Screening crystals of space group P-3m1 that contain sulfur for a target minimum direct gap

The goal is a minimum direct gap of 2.084 eV, to within 0.100 eV, among 9 crystals of space group P-3m1 that contain sulfur. Candidates are calculated one after another with PBEsol in FLEUR MaX-R8.1. The calculations use structures relaxed previously with r2SCAN.

The mean atomic mass of each candidate is already known:

```
candidate  mean atomic mass (u)
La2SO2                       68
KIrS2                        74
Pb3SeS2                     127
Ca3SeS2                      44
Sr3SeS2                      68
Pb3Se2S                     135
LiIrS2                       66
AlAuS2                       72
Ba3SeS2                      93
```

Among crystals of space group P-3m1 that contain sulfur, a higher mean atomic mass has mostly gone with a smaller minimum direct gap in earlier results, and the search uses this.

First run: Pb3Se2S, giving 0.301 eV. The value falls short of the target, so the next candidate has a lower mean atomic mass. Ba3SeS2, at 93 u, gives 2.151 eV. This crystal is the one sought, and the search ends here.